Goal: among 11 crystals of two elements, a crystal with a maximum zone-centre phonon frequency without LO shift of 122.57 cm⁻¹ (within 20.00 cm⁻¹). Each candidate was run singly with PBEsol in GPAW.

Listed below is the mean atomic mass of each candidate, known in advance.

| candidate | structure | mean atomic mass (u) |
|---|---|---|
| LaHg2 | P6/mmm | 180.0 |
| Tl3Ru | P4_2/mnm | 178.6 |
| FeSe2 | Pnnm | 71.3 |
| ZnGa3 | Cu3Au type | 68.6 |
| MgCu2 | cubic Laves | 50.5 |
| Ge7C | P3m1 | 65.1 |
| Al2Mo | antifluorite | 50.0 |
| Sr3Ca | Cu3Au type | 75.7 |
| FeO | rock salt | 35.9 |
| OsSe2 | Pnnm | 116.1 |
| CoB | NiAs type | 34.9 |

For crystals of two elements, earlier results showed mean atomic mass and maximum zone-centre phonon frequency without LO shift moving in opposite directions: where the mean atomic mass was higher, the maximum zone-centre phonon frequency without LO shift was mostly lower. The candidates were chosen accordingly.

Run 1 was on MgCu2. The maximum zone-centre phonon frequency without LO shift came to 316.09 cm⁻¹. Too high, so a crystal with a higher mean atomic mass was taken next: OsSe2 (mean atomic mass 116.1 u). It gave 308.89 cm⁻¹. The last result was above the target. Next was Tl3Ru, chosen for its higher mean atomic mass of 178.6 u, and it gave 211.57 cm⁻¹. Above target, so the search went to LaHg2, whose mean atomic mass of 180.0 u is higher. Result: 119.04 cm⁻¹. That matched the target of 122.57 cm⁻¹ within the tolerance, and the search among crystals stopped here.